# Picking from crystals that contain hafnium a crystal with the right maximum zone-centre phonon frequency without LO shift

Among 12 crystals that contain hafnium, the aim was to find one whose maximum zone-centre phonon frequency without LO shift is 263.5 cm⁻¹, give or take 20.0 cm⁻¹. Each candidate was calculated in turn with PET-OMAD-S, using UPET.

For each candidate, the mean nearest-neighbour distance is known from earlier work, and I've listed it below.

| candidate | mean nearest-neighbour distance (Å) |
|---|---|
| HfW2 (cubic Laves) | 2.8218 |
| MgHfSb2 (R-3m) | 2.9073 |
| HfTi2C3 (I4/mmm) | 2.1311 |
| ZrHfGe2 (P4/mmm) | 2.6930 |
| Hf3NbN4 (R-3m) | 2.2256 |
| HfWO4 (Pc) | 2.0371 |
| Hf2Ti2CN3 (R3m) | 2.1746 |
| HfGeO4 (I4_1/a) | 1.8363 |
| Ba2Hf2SiCl5 (Immm) | 2.6911 |
| HfSi5Ge6 (P-4m2) | 2.4162 |
| Zr3HfC3N (R3m) | 2.2960 |
| ScHfRu2 (P4/mmm) | 2.7511 |

Past results for crystals that contain hafnium show the mean nearest-neighbour distance and maximum zone-centre phonon frequency without LO shift moving in opposite directions for the most part, with a larger mean nearest-neighbour distance generally meaning a lower maximum zone-centre phonon frequency without LO shift. That shaped the order of the search. For HfTi2C3, the first candidate, the maximum zone-centre phonon frequency without LO shift came out as 680.9 cm⁻¹. With the result too high, I turned to HfW2, which has a larger mean nearest-neighbour distance (2.8218 Å), and obtained 272.0 cm⁻¹. This crystal fits the target, so no further candidates needed checking.